Among 14 crystals of the CsCl type, one with an elastic constant C11 of 402 GPa is sought, within 20 GPa. The candidates are calculated one by one with PBE in VASP. The following values of the mean nearest-neighbour distance were calculated earlier. There is one per candidate.

| candidate | mean nearest-neighbour distance (Å) |
|---|---|
| ScPt | 2.86 |
| KI | 3.76 |
| ZnCu | 2.57 |
| TiRu | 2.67 |
| YZn | 3.10 |
| RbI | 3.89 |
| MnCd | 2.86 |
| CsI | 4.04 |
| InNi | 2.73 |
| SrTl | 3.57 |
| MgTi | 2.91 |
| VMn | 2.49 |
| CaTl | 3.38 |
| PtGe | 2.76 |

The choice of candidate relies on earlier results for crystals of the CsCl type. In those results, the elastic constant C11 is mostly lower where the mean nearest-neighbour distance is larger.

For YZn, the first candidate, the elastic constant C11 is 89 GPa. The result is below the target. The next candidate should have a smaller mean nearest-neighbour distance. That is VMn, at 2.49 Å, which gives 491 GPa. From a straight line through the last two results, the mean nearest-neighbour distance should be about 2.63 Å. TiRu, with 2.67 Å, is the nearest one left. It gives 416 GPa. The result is within the tolerance of the target. This crystal is the answer, found after three runs.